The question is at which strain along [001] under uniaxial stress the density of SnO2 (rutile) reaches 6.867 g/cm³, within 0.005 g/cm³. I answered it with LDA calculations in SIESTA. The only settings I can do runs at are -3, -1.5, 0, +1.5 and +3 %.

My first run was at 0 %, which gives 6.843 g/cm³. The current value is too low. I went to −1.5 % because stretching a crystal usually lowers its density, and that run returned 6.869 g/cm³.

That meets the target within the tolerance, after two runs. For exactly 6.867 g/cm³, interpolation between the runs gives about −1.38 %.